Finding the pressure at which Li5BrCl4 (I4/mmm) has the wanted lattice parameter c

For Li5BrCl4 (I4/mmm), the task is to tune the pressure until the lattice parameter c is 23.83 Å, within 0.10 Å. Each setting is calculated with PBEsol in the unnamed code. The calculations can be done at 0, 4, 8, 12 and 16 GPa and at no other settings.

The first run, at 0 GPa, gives 25.65 Å. Our current value was too high. Physics helps here: pressure usually shortens the lattice parameters. That fixes the side of the next setting, 4 GPa, and the run there gave 24.85 Å.

The last two runs define a straight line that crosses the target at about 9.1 GPa. At 8 GPa, the closest setting we can use, the result is 24.27 Å. A straight line through the last two runs reaches the target at about 11.0 GPa. The nearest setting available is 12 GPa, and it gives 23.83 Å. This is within the tolerance. The search ends at 12 GPa, with 23.83 Å, after four runs in total.

Here is the full list of runs described in this section, in the order in which they were carried out.

| pressure (GPa) | c (Å) |
|---|---|
| 0 | 25.65 |
| 4 | 24.85 |
| 8 | 24.27 |
| 12 | 23.83 |